**Searching films that contain sulfur for a given electron affinity**

Which of 9 films that contain sulfur has an electron affinity of 2.760 eV, within 0.090 eV? This is answered by calculating the electron affinity of one candidate at a time, with PBEsol in GPAW 26.7.0 with local orbitals. The geometries were not relaxed with the method used for the values here, but with r2SCAN.

Previous calculations provide the band gap of each candidate. They are summarised in the table below.

```json
[
  {"candidate": "ZnGa2S4(101)", "crystal structure": "I-42m", "film": "14.0 Å", "band gap (eV)": 1.91},
  {"candidate": "Zn2BeS3(11-20)", "crystal structure": "P3m1", "film": "3.7 Å", "band gap (eV)": 3.62},
  {"candidate": "CdS(11-20)", "crystal structure": "wurtzite", "film": "10.3 Å", "band gap (eV)": 1.70},
  {"candidate": "HfTiS4(010)", "crystal structure": "Cmmm", "film": "8.4 Å", "band gap (eV)": 0.27},
  {"candidate": "ZrHfS4(100)", "crystal structure": "I-4m2", "film": "10.1 Å", "band gap (eV)": 0.80},
  {"candidate": "Pb3Se2S(11-20)", "crystal structure": "P-3m1", "film": "4.3 Å", "band gap (eV)": 1.55},
  {"candidate": "BaMoS4(001)", "crystal structure": "I4_1/a", "film": "16.2 Å", "band gap (eV)": 1.05},
  {"candidate": "Cd3SeS2(100)", "crystal structure": "Imm2", "film": "8.4 Å", "band gap (eV)": 1.57},
  {"candidate": "Cd2SeS(100)", "crystal structure": "Pmn2_1", "film": "8.4 Å", "band gap (eV)": 1.52}
]
```

Within films that contain sulfur, previous results show an opposite trend between the two properties: as the band gap increases, the electron affinity mostly decreases. The next candidate is chosen with this in mind. For the first candidate, Cd3SeS2(100), the calculation gives 4.401 eV. The last result is too high, so a crystal with a larger band gap is next: Zn2BeS3(11-20), whose band gap is 3.62 eV. It gives 2.785 eV. The search stops here, since this crystal is the one that was looked for.